The target here is a mean nearest-neighbour distance of 2.7234 Å for SiSn (I-4m2), accepted within 0.0030 Å. Runs at different values of the pressure are calculated with PBEsol in the unnamed code until one meets it. Only the settings 0, 1.5, 3 and 6 GPa can be computed.

A first run is made at 0 GPa. It gives 2.7550 Å. The next setting follows from the fact that pressure usually brings the atoms closer together. Since the value so far is too high, the run is made at 1.5 GPa, and the result is 2.7387 Å. The last two results define a straight line that reaches the target at about 2.9 GPa. Since the closest setting available is 3 GPa, the next run uses it and gives 2.7239 Å. With this result inside the tolerance, the workflow stops, having used three runs in total.

The table below lists every run described above, in the order in which it was made.

```
pressure (GPa)  mean nearest-neighbour distance (Å)
0                                            2.7550
1.5                                          2.7387
3                                            2.7239
```